The question here is at which pressure the width of the top valence band of MgS (rock salt) reaches 2.96 eV, within 0.04 eV. We answer it with LDA calculations in the unnamed plane-wave code. We were able to run the calculations at -2, -1, 0, 0.9, 2.1, 4.5, 9, 15, 22.5 and 30 GPa, and at no other settings.

Starting at 0 GPa, we obtain 2.54 eV. That result is too low. To see which direction raises it, a second run is made at −1 GPa, giving 2.50 eV.

Drawing a straight line through the two most recent points gives roughly 10.50 GPa for the target. The closest setting we can use is 9 GPa, and it yields 2.81 eV. From a straight line through the latest two values, the target falls at roughly 13.84 GPa. Running the nearest setting, 15 GPa, gives 2.97 eV. This is within the tolerance of the target, so the search ends here.